Calculations (PET-MAD-S 1.6, UPET 0.3.1) are used to find at which strain along [100] under uniaxial stress the density of CoBiTe (P2/m) equals 9.77 g/cm³, to within 0.01 g/cm³. Only the settings -1.2, 0, +1.2 and +2.4 % are available for calculation.

At 0 %, 9.82 g/cm³ is obtained. The value so far is too high. Since stretching a crystal usually lowers its density, the next setting was taken on the side this indicates: +1.2 %, which gave 9.77 g/cm³. This is within the tolerance, and the search ends.